This section looks for the biaxial strain in the (010) plane at which the mean nearest-neighbour distance of Al2GaInO6 (Cm) is 1.8873 Å, within 0.0020 Å. All runs use PET-OMat-S in UPET 0.3.1. The accessible settings are limited to -3, -1.5, 0, +1.5 and +3 %, and no intermediate values can be run.

Starting at 0 %, the result is 1.8657 Å. So far the result is too low, and stretching a crystal usually moves its atoms apart. This points to +3 % as the next setting, which yields 1.8875 Å.

This meets the target: at +3 % the result is 1.8875 Å, after two runs in total. For exactly 1.8873 Å, interpolation between runs gives about +2.97 %.